The search varies the share of Ga replaced by Al until the volume per atom of GaSb (zinc blende) matches 31.260 Å³ within 0.020 Å³, using revPBE in SIESTA 5.4.2. Only the settings 0, 25, 50, 75 and 100 % are available for this search.

A first run at 50 % returns 31.118 Å³. This is below the target. One run does not show which way to move, so a second run follows at 0 %. It gives 31.395 Å³. A linear estimate from the last two runs puts the target near 24 %. The run at 25 %, the closest setting available, gives 31.271 Å³. The value falls within the tolerance of the target, which ends the search.